At which biaxial strain in the (0001) plane does the band gap of B2PN (R3m) reach 0.533 eV, within 0.030 eV? Calculations with LDA in Quantum ESPRESSO 7.5 answer this. Before these calculations, the structures had been relaxed with PBE. We are restricted to runs at -2, 0, +1 and +2 %.

A first run is made at 0 %, and it gives 0.290 eV.

This is too low, and a single run does not show which way to go, so a second run is made at -2 %. It gives 0.000 eV.

The linear estimate from the last two runs is about +1.7 %. The closest setting we can use is +2 %, and there the result is 0.552 eV.

This is within the tolerance of the target, so the search ends here.